Finding the biaxial strain in the (001) plane that gives Mg3ZnO4 (Cmmm) a chosen mean nearest-neighbour distance

Using MACE with MACE-MPA-0, runs at several values of the biaxial strain in the (001) plane are made until the mean nearest-neighbour distance of Mg3ZnO4 (Cmmm) is within 0.01 Å of 2.10 Å. Runs are available only at the following settings: -1.2, 0, +1.2 and +2.4 %.

A first run at +1.2 % yields 2.13 Å. Going to 0 % is the natural next step, because the value is too high and stretching a crystal usually moves its atoms apart. The run at 0 % gives 2.12 Å. The direction was right, but the step was too small. At -1.2 %, further along, the result is 2.10 Å. This result is close enough to the target of 2.10 Å, and the search stops after three runs.

The table below lists all of these runs in the order in which they were made.

\begin{tabular}{lr}
\hline
strain (\%) & mean nearest-neighbour distance (Å) \\
\hline
1.2 & 2.13 \\
0 & 2.12 \\
-1.2 & 2.10 \\
\hline
\end{tabular}